Matching a target mean nearest-neighbour distance among crystals that contain silver

This brief searches 11 crystals that contain silver for one whose mean nearest-neighbour distance is 2.65 Å, to within 0.02 Å. Each candidate is calculated in turn with TM, using VASP.

For every candidate, the mean atomic mass is known in advance and given below.

```
candidate            mean atomic mass (u)
AlAgO2 (R-3m)                          42
Ag2HgSnSe2S2 (Cm)                      95
Sr2AgSbO6 (I4/m)                       50
Mg2GaAgTe4 (I-42m)                     92
AgPd3 (Cmmm)                          107
NbAgN2 (R-3m)                          57
InAgS2 (I-42d)                         72
Ag2HgSnSe2S2 (Fmm2)                    95
MgAgP (P4/nmm)                         54
GaAgTe2 (I-42d)                       108
NiCuAg2Sn2 (Immm)                      96
```

For crystals that contain silver, earlier results suggest that the mean atomic mass and the mean nearest-neighbour distance tend to rise together. Candidates with a higher mean atomic mass are therefore expected to have a larger mean nearest-neighbour distance.

The search begins with AgPd3. Its mean nearest-neighbour distance is 2.75 Å. The result lies above the target. The next candidate therefore has a lower mean atomic mass: Ag2HgSnSe2S2 (Cm), at 95 u, which gives 2.50 Å. This is too low, so a crystal with a higher mean atomic mass is tried next: NiCuAg2Sn2, whose mean atomic mass is 96 u. It gives 2.65 Å. That matches the target of 2.65 Å, so this is the crystal that was sought.